Search over biaxial strain in the (001) plane for a target basal-plane Drude plasma energy in Rh (fcc)

Calculations with PBE in VASP were run to find the biaxial strain in the (001) plane that brought the basal-plane Drude plasma energy of Rh (fcc) to 9.972 eV within 0.010 eV. Runs were possible only at -1.5, -0.75, +0.75 and +1.5 %.

At +1.5 %, the initial run yielded 9.758 eV.

Since the first run was already at the limit of the range and gave too low a value, the remaining settings all lay in one direction. +0.75 % was selected next. Result: 9.821 eV.

A linear estimate from the last two results put the target at about −1.05 %. The run was made at −0.75 %, the closest setting, and gave 9.933 eV.

A straight line through the last two runs reached the target at about −1.27 %. The nearest available setting was −1.5 %, which gave 9.966 eV.

This satisfied the target value, 9.972 eV, within the tolerance. The search was stopped after four runs.